The task is to find the strain along [111] under uniaxial stress at which BP (zinc blende) has a Young's modulus of 378 GPa, within 1 GPa. Calculations with PBEsol, run in Quantum ESPRESSO 7.5, provide the answer. The available runs cover -3, -2, -1 and 0 % and nothing in between.

Starting from 0 %, the calculation gives 372 GPa. With the first run at an extreme setting already falling short, the search can move in one direction only. It continues with -2 % and obtains 384 GPa. A linear estimate based on the last two runs lands at about -1.0 %, so the next run uses -1 %, the nearest available setting. It gives 378 GPa. This lies close enough to the target to end the search.

For reference, the runs appear below in the sequence in which they were made.

```
strain (%)  Young's modulus (GPa)
0                             372
-2                            384
-1                            378
```